Selecting from crystals that contain nitrogen by density

The task: find one of 8 crystals that contain nitrogen whose density is 5.993 g/cm³, within 0.300 g/cm³. We calculate candidates one by one with HSE06 in the unnamed plane-wave code. The mean atomic mass of every candidate is already known. The table lists it.

| candidate | structure | mean atomic mass (u) |
|---|---|---|
| Ta3VCN3 | P3m1 | 81.0 |
| Cu4SeC4S3N4 | R3m | 33.3 |
| AlIn3P3N | P3m1 | 59.8 |
| Zr4CN2 | I-4m2 | 57.8 |
| Ta3Mo3C5N | P2 | 75.4 |
| Y2TaN3O | Immm | 59.5 |
| GeN2 | Pa-3 | 33.5 |
| HfTi2TaN4 | Pmm2 | 63.9 |

Earlier results for crystals that contain nitrogen show that those with a higher mean atomic mass mostly have a higher density. We use this to guide the choice.

Zr4CN2 goes first. It gives 6.854 g/cm³.

This is too high. So we pick a crystal with a lower mean atomic mass: GeN2, with 33.5 u. It gives 6.618 g/cm³.

Too high. Cu4SeC4S3N4 has a lower mean atomic mass, 33.3 u. Its result is 2.984 g/cm³.

The search ends here without a match. The results so far and the search rule place the wanted mean atomic mass between 33.3 u and 33.5 u. No untried candidate falls in that range. The closest result is that of GeN2, with 6.618 g/cm³.